Share of Cl replaced by Br required for a given mean nearest-neighbour distance in Cs2CdPbCl6 (P4/mmm)

For Cs2CdPbCl6 (P4/mmm), the share of Cl replaced by Br is varied until the mean nearest-neighbour distance comes to 3.0635 Å within 0.0080 Å. Method: PET-OMat-S, program: UPET. Calculations can be carried out at 0, 33.3, 50, 83.3 and 100 % and at no other settings.

A first run at 33.3 % gives 2.9707 Å. The value is below the target. A second run at 0 % is made to find the direction and gives 2.9328 Å. Wrong direction. A run on the other side, at 83.3 %, gives 3.0650 Å. The value is within the tolerance, and the search was stopped here, after three runs. For exactly 3.0635 Å, interpolation between runs gives about 82.5 %.